Sought: a crystal, out of 9 crystals that contain sulfur, whose mean nearest-neighbour distance is within 0.01 Å of 2.53 Å. Method: r2SCAN+D3(BJ)-ATM. Program: the unnamed code. One candidate per run. For all candidates the mean atomic mass is available in advance, as listed below.

```
candidate      structure  mean atomic mass (u)
H4C9SN2             C2/m                 10.76
Mg3Zn2CdSe3S3       P31m                 54.10
Ta2S5               C2/c                 74.60
HfSn2Se3S3          P3m1                 83.22
Ag2S3               Fdd2                 62.38
InS             P6_3/mmc                 73.44
ZnAlPS               R3m                 38.85
HfS2              P2_1/c                 80.87
V2SeS              P-6m2                 53.23
```

For crystals that contain sulfur, earlier results indicate that the mean nearest-neighbour distance is mostly larger when the mean atomic mass is higher. This is used to select candidates. The search begins with Ag2S3, for which the calculated mean nearest-neighbour distance is 2.24 Å. The result is too low. HfS2, with a higher mean atomic mass of 80.87 u, follows and gives 2.53 Å. This crystal satisfies the tolerance for the target value 2.53 Å, which ends the search after two runs.